The question was at which biaxial strain in the (110) plane the volume per atom of SrTiO3 (cubic perovskite) would reach 12.030 Å³, within 0.020 Å³, and we answered it with PET-OMAD-S calculations in UPET 0.3.1. Only the settings 0, +0.8, +1.6 and +2.4 % are admissible for the calculations.

At 0 %, the starting point, the calculation gave 11.770 Å³. Since stretching a crystal usually gives it more volume, and our value was too low, we went to +1.6 % next. It came out at 12.034 Å³. That was within the tolerance, so we stopped there. By interpolation between the runs, the setting for exactly 12.030 Å³ was about +1.576 %.